# Matching a target mean nearest-neighbour distance within crystals that contain oxygen

Looking among 9 crystals that contain oxygen for a mean nearest-neighbour distance of 1.8377 Å within 0.0200 Å. Mean nearest-neighbour distance is calculated for one candidate at a time, with PBEsol in Quantum ESPRESSO 7.5. Each candidate with its known mean atomic mass:

```
candidate           mean atomic mass (u)
HfTiSi2O8 (Immm)                      34
ZnCdO2 (P4/mmm)                       52
Sr2TiMoO6 (I4/m)                      42
ScTaNbAlO8 (P2)                       39
Cs2O (R-3m)                           94
Ba2CaMoO6 (Fm-3m)                     51
BaSrZn2S2O2 (Amm2)                    56
LiHf2SbO6 (I-42m)                     58
InH3O3 (P6_3/m)                       24
```

In earlier results for crystals that contain oxygen, the mean nearest-neighbour distance is mostly larger when the mean atomic mass is higher. This is used to pick candidates.

Beginning with LiHf2SbO6, the result is 2.1375 Å.

The result is too high, so Sr2TiMoO6 follows, its mean atomic mass lower at 42 u. Result 2.1143 Å.

This is too high, so a crystal with a lower mean atomic mass is taken next: HfTiSi2O8, whose mean atomic mass is 34 u. It gives 1.8373 Å.

This crystal meets the target of 1.8377 Å within tolerance. Search ends.